Which of 15 crystals that contain molybdenum has a Fermi velocity of 7.396 ×10⁵ m/s, within 0.200 ×10⁵ m/s? The Fermi velocity is calculated with LDA in ABINIT, one candidate at a time. Before these calculations, all structures had been relaxed with PBE.

The mean atomic mass is already known for every candidate:

| candidate | mean atomic mass (u) |
|---|---|
| PtMoSi (half-Heusler) | 106.37 |
| NiMoSi (half-Heusler) | 60.91 |
| MoSiC2 (P3m1) | 37.01 |
| IrMoSi (half-Heusler) | 105.42 |
| MoN (I4/mmm) | 54.98 |
| TiMoCN (P3m1) | 42.46 |
| NbWMo2 (Heusler) | 117.16 |
| TaWMo2 (Heusler) | 139.17 |
| NbW2Mo (Imm2) | 139.13 |
| RuWMo2 (Heusler) | 119.20 |
| CoMoSi (half-Heusler) | 60.99 |
| WMo (Cmmm) | 139.90 |
| AlMo (Cmmm) | 61.47 |
| NbMoN2 (P-6m2) | 54.22 |
| TaMo2 (CdI2 type) | 124.28 |

For crystals that contain molybdenum, earlier results show mean atomic mass and Fermi velocity mostly rising together. A higher mean atomic mass therefore points to a higher Fermi velocity.

The first candidate is TaWMo2, with a Fermi velocity of 7.078 ×10⁵ m/s. This is too low, so the next candidate has a higher mean atomic mass: WMo, at 139.90 u. It gives 7.582 ×10⁵ m/s. This crystal is the one sought, and the search ends.